GaInAs2 (P3m1): finding the share of In replaced by Al that gives a chosen mean nearest-neighbour distance

Using PBE in the unnamed code, I searched for the share of In replaced by Al that brings the mean nearest-neighbour distance of GaInAs2 (P3m1) to 2.496 Å, within 0.002 Å. The available settings are 0, 25, 50, 75 and 100 %. No runs are possible between or beyond these values.

The search began at 50 %, with a result of 2.502 Å. The value is too high, and one run alone does not show the direction. A second run at 0 % gave 2.541 Å.

This took the value further from the target. I went the other way, to 75 %, and got 2.492 Å. This search ended without a match. 50 % and 75 % are next to each other among the available settings, and their results enclose 2.496 Å, yet both fall outside the tolerance. I record 75 % as the closest, with 2.492 Å. Interpolating linearly between them puts the target at about 65 %.